At which strain along [1-100] under uniaxial stress does the mean nearest-neighbour distance of CdSnTe3 (R3m) reach 3.0066 Å, within 0.0005 Å? Calculations with PBE in VASP answer this. The available settings are limited to 0, +1.5, +3 and +4.5 %.

The search begins at +1.5 %, which gives 3.0050 Å. The result is too low, and one run cannot show the direction. So the next run is at 0 %, which gives 3.0068 Å. This is within the tolerance of the target. The search ends with two runs in total.